This search covers 8 point defects in crystals that contain oxygen. The aim is a maximum gap near the Fermi level of 0.4 eV, with a tolerance of 0.1 eV, and the maximum gap near the Fermi level is computed with vdW-DF-C09 in SIESTA 5.4.2 for one candidate at a time. For each candidate, the distance to the site's neighbours is known from previous calculations, as listed below.

```
candidate,crystal structure,defect,mean distance to neighbours (Å)
WO3,P6/mmm,11.1% Si,1.824
LaYTa2O8,P2,6.25% Cl,2.379
GeO2,rutile,6.25% Pb,2.120
Pb3O4,P4_2/mbc,"Sn-doped, cell of 28 atoms",2.128
SnO2,Pa-3,"Ta-doped, cell of 24 atoms",2.015
KLaTi2O6,P4/mmm,16.7% N,1.940
MgZnO2,P4/mmm,10% In,2.203
TiGeN2O,Cm,8.33% C,2.056
```

We let earlier results guide the search. For point defects in crystals that contain oxygen, those with a larger distance to the site's neighbours have mostly shown a larger maximum gap near the Fermi level.

For the first candidate, LaYTa2O8 with 6.25% Cl, the result is 3.0 eV. That is too high, so the next candidate should have a smaller distance to the site's neighbours. We chose WO3 with 11.1% Si, whose distance to the site's neighbours is 1.824 Å, and it gives 0.3 eV. With this value inside the tolerance, the search is complete and this crystal is the answer.